A crystal with a set maximum atomic spin moment among crystals that contain manganese

Which of 14 crystals that contain manganese has a maximum atomic spin moment of 1.52 μB, within 0.10 μB? The maximum atomic spin moment is calculated with PBE in VASP, one candidate at a time. From earlier calculations, the candidates have the following volumes per atom:

```
candidate	volume per atom (Å³)
MnS (rock salt)	16.6
Mg2Mn6CN (P4/mmm)	11.5
Rb4MnBi2 (C222_1)	48.4
Mn3Fe3Sn2 (P-6m2)	13.9
MnCu2SiS4 (Pmn2_1)	18.7
Mn2Ga7Cd3 (C2/m)	19.2
Ti6Mn2BC4 (R-3m)	12.1
Mn5CoPd10Sn4 (R-3m)	16.1
Ti4MnBi2 (I4/mcm)	20.0
MnMoN (P2/c)	11.0
Y3Mn2Ga5Tl4 (Immm)	21.4
Ti2Mn6B5 (R-3m)	10.1
MnCo3 (Pmmm)	10.7
Li2MnCl4 (I4/mmm)	19.8
```

The choice draws on earlier results for crystals that contain manganese: there, a larger volume per atom usually comes with a larger maximum atomic spin moment.

The first candidate is MnS, with a maximum atomic spin moment of 4.08 μB. Too high, so the search moves to a smaller volume per atom and takes Ti2Mn6B5 (10.1 Å³), which yields 0.00 μB. The last two results, joined by a straight line, place the target at a volume per atom of about 12.5 Å³. Ti6Mn2BC4, at 12.1 Å³, is nearest and gives 2.55 μB. Since the result lies above the target, MnCo3 comes next, with a smaller volume per atom of 10.7 Å³. Its value is 1.48 μB. That matches the target of 1.52 μB, so this is the crystal sought. The search ends after four runs.